## Tuning the mean nearest-neighbour distance of Sc3InN4 (P2_1/m) by strain along [100] under uniaxial stress

This page records a search for the strain along [100] under uniaxial stress that brings the mean nearest-neighbour distance of Sc3InN4 (P2_1/m) to 2.2338 Å (tolerance 0.0007 Å), using r2SCAN as implemented in VASP. The setting may take the values -1.5, -0.75, 0, +0.75 and +1.5 % and no others.

The value obtained at -0.75 %, the starting point, is 2.2406 Å.

The result up to this point is too high. Given that stretching a crystal usually moves its atoms apart, the setting -1.5 % is taken next, and it gives 2.2339 Å. The tolerance is satisfied with this run, which concludes the search after two runs.